Among 14 crystals of space group Fm-3m that contain oxygen, a crystal with a volume per atom of 14.2 Å³, to within 0.2 Å³, was sought. Candidates were calculated one after another with PBEsol, using the unnamed plane-wave code. The table below gives the known mean atomic mass of each candidate.

```
candidate	mean atomic mass (u)
KBaV2O6	37.4
K2TaVO6	40.6
Ba2TiPbO6	62.6
Ba2GaOsO6	63.1
TiCd2SiO6	39.7
Sr2SiGeO6	37.2
Ba2SbPO6	52.3
ZrHfPb2O6	78.0
NaLaZr2O6	44.0
Ba2YNbO6	55.2
Sr2ZrPdO6	46.9
Sr2ZrSnO6	48.1
Ca2TaAlO6	38.4
BaCaZr2O6	45.6
```

Earlier work on crystals of space group Fm-3m that contain oxygen had shown a general tendency for a higher mean atomic mass to accompany a larger volume per atom, and the search followed this tendency.

1. Starting with Ba2TiPbO6, the calculation gave 13.9 Å³.
2. The value lay below the target, so the search moved to a higher mean atomic mass. For Ba2GaOsO6, with 63.1 u, the calculation gave 12.6 Å³.
3. The outcome for Ba2GaOsO6 did not follow the rule of thumb, showing that the mean atomic mass was only a partial guide, and the search continued. To raise the result, a candidate with a higher mean atomic mass was selected, namely ZrHfPb2O6 (78.0 u). It gave 14.1 Å³.

This crystal matched the target of 14.2 Å³, and the search ended after three runs.